# Identifying a crystal with a chosen longitudinal speed of sound among crystals of space group C2/m

Which of 12 crystals of space group C2/m has a longitudinal speed of sound of 6.5 km/s, within 0.1 km/s? We calculate the longitudinal speed of sound one candidate at a time with PET-OMAD-S in UPET.

Below, each candidate is given with its mean nearest-neighbour distance from prior calculations.

```
candidate    mean nearest-neighbour distance (Å)
NbAsP                                      2.490
YScIn2N4                                   2.290
Cd4TeSe2S                                  2.759
Hf4Ti3N7                                   2.155
Zr4CuAg                                    2.874
Al3Sn                                      2.865
Y2Si2O7                                    1.746
WSnTeSe3                                   2.597
Ta2NbC3                                    2.210
Cd2PdPt                                    2.785
ZnIn                                       2.852
ZnSn2Pb3Te6                                3.039
```

Among crystals of space group C2/m, previous calculations indicate that those with a larger mean nearest-neighbour distance tend to have a lower longitudinal speed of sound. The search uses this trend.

The search begins with Ta2NbC3. Its calculated longitudinal speed of sound is 6.3 km/s. Since the value lies below the target, we choose Hf4Ti3N7, a crystal with a smaller mean nearest-neighbour distance (2.155 Å). It returns 6.6 km/s. The search concludes with this crystal, which matches the target.